**Crystals of space group Cm screened by minimum direct gap**

Starting from 13 crystals of space group Cm, candidates were calculated one by one with rev-vdW-DF2 in VASP to find one with a minimum direct gap of 1.729 eV, within 0.060 eV. The volume per atom of each candidate was known from earlier calculations and is listed below.

| candidate | volume per atom (Å³) |
|---|---|
| MoTeN3F3 | 22.142 |
| AlIn7Se8 | 29.395 |
| Al3B3PN5 | 12.128 |
| W2SnSe2S4 | 20.638 |
| BiSb3Te3S3 | 29.070 |
| Sc3AlB2N6 | 12.246 |
| B3PN2 | 9.652 |
| GeSb2Te3Se | 29.875 |
| W4Te7S | 24.612 |
| ZnSn3O4 | 16.604 |
| Sn7PbO8 | 18.101 |
| W2TeSe2S | 21.289 |
| MgPbSe2 | 26.896 |

Among crystals of space group Cm, a larger volume per atom mostly went with a smaller minimum direct gap in earlier results, and the search made use of this.

The search began with Al3B3PN5, whose minimum direct gap came out as 1.653 eV.

This was too low, so a crystal with a smaller volume per atom came next: B3PN2, with a volume per atom of 9.652 Å³. It gave 1.690 eV.

The value was within the tolerance, so this crystal was taken as the result of the search.